Screening crystals that contain arsenic for a target effective hole mass

Which of 9 crystals that contain arsenic has an effective hole mass of 0.31 mₑ, to within 0.01 mₑ? I answer it with SCAN+rVV10 in VASP, one candidate after another.

The minimum direct gap of each candidate is known from earlier calculations and appears in the table below.

```
candidate	structure	minimum direct gap (eV)
Al4SbAs2P	P-42m	0.86
Al3CuAs2Te2	P-4m2	0.99
In3AsP2	P-4m2	0.62
Al3CuAs2Se2	P-4m2	1.33
Al3AsP2	P-4m2	1.74
Al3CuAs2S2	P-4m2	1.61
Al3AsP2	I-4m2	2.16
In3AsP2	I-4m2	0.62
Ga4SbAs2P	P-42m	0.36
```

For crystals that contain arsenic, earlier results show the minimum direct gap and the effective hole mass mostly rising together. I use this to pick the next candidate.

The first candidate is Ga4SbAs2P, with an effective hole mass of 0.08 mₑ. Since the result lies below the target, I pick Al3CuAs2Se2, whose minimum direct gap is larger at 1.33 eV. It gives 0.46 mₑ. A linear estimate places the target at a minimum direct gap near 0.95 eV. Among the remaining crystals, Al3CuAs2Te2 with 0.99 eV is closest. It gives 0.31 mₑ. This meets the target 0.31 mₑ within the tolerance, and the search ends with this crystal.